We are looking for a minimum direct gap of 4.24 eV, within 0.10 eV, among 10 crystals that contain hafnium. The minimum direct gap is calculated for one crystal at a time, with HSE06@PBE in GPAW. The structures used here were relaxed beforehand with PBE.

To guide the choice, we use the mean atomic mass, which is known for all candidates:

| candidate | structure | mean atomic mass (u) |
|---|---|---|
| Zr2HfGeO8 | P1 | 47 |
| HfSnO4 | P2/c | 60 |
| HfPbO4 | Cmmm | 75 |
| HfSiO4 | F-43m | 45 |
| Sr2Hf3PbO9 | P4/mmm | 71 |
| HfTeH2O6 | R-3 | 40 |
| Hf3SnO8 | Pmm2 | 65 |
| MgHfAl2O6 | Imm2 | 35 |
| Rb2HfF6 | P-3m1 | 51 |
| HfPtSi | half-Heusler | 134 |

Among crystals that contain hafnium, a higher mean atomic mass has mostly gone with a smaller minimum direct gap in earlier results, which tells us where to look. Our first calculation is for HfSiO4, and it gives a minimum direct gap of 6.38 eV. That's above the target. Next is HfPbO4, whose mean atomic mass is higher at 75 u, and it gives 2.25 eV. Using a linear estimate through the last two points, we aim for a mean atomic mass of about 61 u. That leads us to HfSnO4, with 60 u, and the result is 4.89 eV. A linear estimate from the last two results suggests a mean atomic mass of roughly 64 u. We take Hf3SnO8, whose mean atomic mass of 65 u is nearest, and get 4.27 eV. So this crystal is the one we were looking for.